Goal: find, among 11 crystals of four elements, a crystal whose elastic constant C13 is 77.2 GPa give or take 4.0 GPa. Method: r2SCAN+D3(BJ), code: unnamed code, one crystal per run. For each candidate, the volume per atom is known from earlier calculations and is given in the following table.

```
candidate   structure  volume per atom (Å³)
GaInCu2O4       P-3m1                  12.1
YScInN3          P3m1                  12.7
TiNbCN         P4/mmm                  10.3
YBiS2O         P4/nmm                  21.2
ScGaAu2Se4      P-3m1                  24.3
ScGaAu2S4       P-3m1                  21.0
YScGaN3          P3m1                  11.6
YScAlN3          P3m1                  11.3
Sr3LiNbO6        R-3c                  13.9
Al4TeSeS2        P3m1                  24.7
YSc2AlN4       I4/mmm                  11.5
```

Among crystals of four elements, a larger volume per atom mostly goes with a lower elastic constant C13, according to earlier results. This tells us where to look first.

The first candidate is Al4TeSeS2. Its elastic constant C13 comes out as 9.1 GPa. That is too low, so next we take a crystal with a smaller volume per atom: Sr3LiNbO6, whose volume per atom is 13.9 Å³. It gives 49.9 GPa. The result is below the target. We move to a smaller volume per atom and pick TiNbCN (10.3 Å³), which gives 136.9 GPa. Fitting a straight line to the last two results gives an estimated volume per atom of 12.8 Å³. YScInN3, at 12.7 Å³, is the best match left. It yields 97.4 GPa. Closing this search with no result. The volume per atom we need lies between 12.7 Å³ and 13.9 Å³, judging from the results and from the rule we used to choose candidates. There is no candidate left untried in that range. Our best result was 97.4 GPa, obtained for YScInN3.